For HfZnCdGeO6 (R3), the aim is a minimum direct gap of 4.303 eV, within 0.010 eV. The biaxial strain in the (0001) plane is varied, and each setting is calculated with mBJ in VASP. The geometries used here come from an earlier relaxation with PBE. No settings other than 0, +0.75, +1.5 and +2.25 % can be run.

A first run at +0.75 % gives 4.238 eV.

The value so far falls short of the target. To find the direction, a second run is made at 0 %, which gives 4.302 eV.

The target of 4.303 eV is thus met within the tolerance. The search ends after two runs.